**Choice of a crystal with a prescribed Debye temperature from crystals that contain rhodium**

To find which of 12 crystals that contain rhodium has a Debye temperature of 361.51 K within 9.00 K, I calculated the candidates one by one using UPET at the PET-OMat-S level. Earlier calculations give the mean nearest-neighbour distance for every candidate, as shown below.

```
candidate    structure  mean nearest-neighbour distance (Å)
Al3NiRhIr         P4mm                               2.5556
LiIn2Rh        Heusler                               2.8259
NbGaRhRu          P4mm                               2.6510
Al3CoNiRh         P4mm                               2.5083
Al3Ni2Rh        P4/mmm                               2.5224
RhW             P4/mmm                               2.7557
MnRhSb6           C2/m                               2.6371
Al4NiRhRu2        R-3m                               2.5469
Ni2AgRh           P3m1                               2.5353
Co2RhW          P4/mmm                               2.6008
Sc4FeCo3Rh4       P2/m                               2.5825
Co4Rh             I4/m                               2.4849
```

In earlier results for crystals that contain rhodium, those with a larger mean nearest-neighbour distance mostly had a lower Debye temperature. I relied on this when choosing the next candidate.

A first calculation for Al3NiRhIr gave 432.07 K. This is too high, so I turned to a crystal with a larger mean nearest-neighbour distance: MnRhSb6, whose mean nearest-neighbour distance is 2.6371 Å. It gave 269.39 K. From the last two results, a linear estimate pointed to a mean nearest-neighbour distance of about 2.5909 Å. Among the remaining candidates, Sc4FeCo3Rh4 was closest, with 2.5825 Å, and its result was 358.90 K. Its value matches the target of 361.51 K within the tolerance, so this is the crystal I was looking for.